# Crystals of space group P-3m1: identification of a crystal with a specified minimum direct gap

A crystal with a minimum direct gap of 2.47 eV (tolerance 0.20 eV) is sought among 16 crystals of space group P-3m1. Each candidate is calculated in turn, using r2SCAN+rVV10 in VASP 6.6.1. Geometries: relaxed earlier with rev-vdW-DF2. Already available for all candidates is the mean atomic mass:

| candidate | mean atomic mass (u) |
|---|---|
| HfSn2Se6 | 98.9 |
| Sc4GeTe7 | 95.5 |
| AlBN2 | 16.5 |
| BSbN2 | 40.1 |
| Sr2Bi2Se5 | 109.8 |
| MgB2H8 | 4.9 |
| Sc2Ge2O5 | 35.0 |
| ZrSnS4 | 56.4 |
| MgAl2H8 | 7.8 |
| GeSnS4 | 53.3 |
| Sc2Ge2Te5 | 97.0 |
| GeBi2Sb2Se7 | 107.2 |
| GeBi2Sb2Te7 | 135.6 |
| HfSnS4 | 70.9 |
| GeBi2Sb2S7 | 79.9 |
| WMoSe4 | 99.3 |

Earlier results for crystals of space group P-3m1 show that those with a higher mean atomic mass mostly have a smaller minimum direct gap. This trend, which holds for crystals of space group P-3m1, was used to guide the choice. GeSnS4 is calculated first: 1.33 eV. The value falls short of the target. A lower mean atomic mass is chosen, that of AlBN2 (16.5 u), giving 2.51 eV. This matches the target within the tolerance, and the search ends with this crystal.